Finding a crystal with a given elastic constant C11 among crystals of space group F-43m

Which of 14 crystals of space group F-43m has an elastic constant C11 of 45.7 GPa, within 10.0 GPa? The elastic constant C11 is calculated for one candidate at a time, with PET-OMAD-S in UPET.

Earlier calculations give the volume per atom of each candidate. The table lists them.

| candidate | volume per atom (Å³) |
|---|---|
| TaRuW2 | 15.59 |
| LiIn2Ge | 21.40 |
| TaAgPtRu | 15.49 |
| ZrAl2Ru | 15.81 |
| Li2GaIr | 12.94 |
| HfTeS | 26.61 |
| Li2InCd | 18.40 |
| ZrSn5N8 | 13.26 |
| HfInIrRu | 16.37 |
| HfAl2Ru | 15.62 |
| TiAl2Ru | 14.26 |
| Ca2LiGe | 22.92 |
| LiPtRhBi | 16.09 |
| LiMgPtSn | 16.49 |

Earlier results for crystals of space group F-43m show that a larger volume per atom mostly goes with a lower elastic constant C11. We use this to choose.

We begin with TiAl2Ru and get 171.6 GPa. The value is too high. A larger volume per atom should help, so we try Li2InCd (18.40 Å³). It gives 50.1 GPa. So this is the crystal we wanted. It meets 45.7 GPa.